Search over biaxial strain in the (0001) plane for Cu3TeSe2 (P3m1). Goal: volume per atom = 20.742 Å³ within 0.060 Å³. Runs: PBEsol, Quantum ESPRESSO. Runs are available only at 0, +1, +2 and +3 %.

Run 1, at 0 %: 20.282 Å³. Because stretching a crystal usually gives it more volume, a value that is too low calls for a step toward +2 %. Run at +2 %: 20.848 Å³. Bracketed by 0 % and +2 %. Run at +1 %, in between: 20.555 Å³. No setting meets the tolerance. +1 % and +2 % are neighbouring settings and the target of 20.742 Å³ lies between their results, but neither is close enough. Closest: +2 %, at 20.848 Å³. Linear interpolation between the two reaches the target at about +1.6 %.

Run list, in order of execution:

| strain (%) | volume per atom (Å³) |
|---|---|
| 0 | 20.282 |
| 2 | 20.848 |
| 1 | 20.555 |